The aim is to find the pressure for which K2GaBO4 (F-43m) has a volume per atom of 13.19 Å³, to within 0.04 Å³. Calculations with PBEsol, carried out in the unnamed code, serve this purpose. For this purpose, computations are limited to the values 0, 2.5, 5 and 7.5 GPa.

The first run, at 0 GPa, gives 13.49 Å³.

It is known that pressure lowers the volume per atom. As the value at this stage is too high, the search proceeds to 2.5 GPa, which gives 13.21 Å³.

With 13.21 Å³ at 2.5 GPa, the target is reached. The search thus concluded after two runs.